### Screening crystals of two elements for a given minimum direct gap

Using PBEsol+D3(BJ) in GPAW, we calculate the minimum direct gap of 16 crystals of two elements one by one until a value of 3.148 eV, within 0.100 eV, is found. Prior to these calculations, the structures were relaxed with PBEsol.

The mean atomic mass, known beforehand for all candidates, is given in the table below.

```
candidate           mean atomic mass (u)
SiO2 (P1)                          20.03
BaH2 (Pnma)                        46.45
InSe (Pnnm)                        96.90
BP (zinc blende)                   20.89
ZnTe (wurtzite)                    96.49
SiC (P3m1)                         20.05
GaP (zinc blende)                  50.35
ZnF2 (rutile)                      34.46
NaN3 (C2/m)                        16.25
Si3N4 (P6_3/m)                     20.04
GeO2 (P4_12_12)                    34.88
Cu2O (Pn-3m)                       47.70
ZnS (zinc blende)                  48.72
CdS (zinc blende)                  72.23
ZnSe (zinc blende)                 72.18
SiC (P6_3mc)                       20.05
```

Among crystals of two elements, a higher mean atomic mass mostly goes with a smaller minimum direct gap, according to earlier results. The search uses this trend. We start with ZnSe, which gives 1.283 eV. The value is too low. We therefore turn to GeO2, whose mean atomic mass is lower at 34.88 u, and obtain 3.391 eV. This is above the target, so a crystal with a higher mean atomic mass is next: BaH2, with 46.45 u. It gives 3.140 eV. This crystal is therefore the one sought, found after three runs.